The aim of this series is to determine at which biaxial strain in the (10-10) plane the volume per atom of Cs4HfSnCl12 (R-3m) reaches 30.12 Å³, within 0.10 Å³. Calculations with PBEsol in VASP 6.6.1 are used to answer this. Runs are possible at -3, -1.5, 0, +1.5 and +3 % and at no other settings.

The initial run was made at 0 % and produced 30.69 Å³. The value obtained so far is too high. Since stretching a crystal usually gives it more volume, the next run was made at -1.5 %, which gives 30.10 Å³. This value agrees with the target of 30.12 Å³ within the tolerance, and the search ends here.